The aim here is to find the strain along [0001] under uniaxial stress at which the density of ZrWN2 (P-6m2) comes to 11.24 g/cm³, within 0.01 g/cm³. Each step is a PBE calculation run in VASP. Since calculations could be done at 0, +1, +2 and +3 % only, the question must be answered among these values.

The first run, at +3 %, gives 11.11 g/cm³.

The value so far is too low. Since stretching a crystal usually lowers its density, the next setting to try is +1 %, which gives 11.24 g/cm³.

This is within the tolerance, so the search ends here.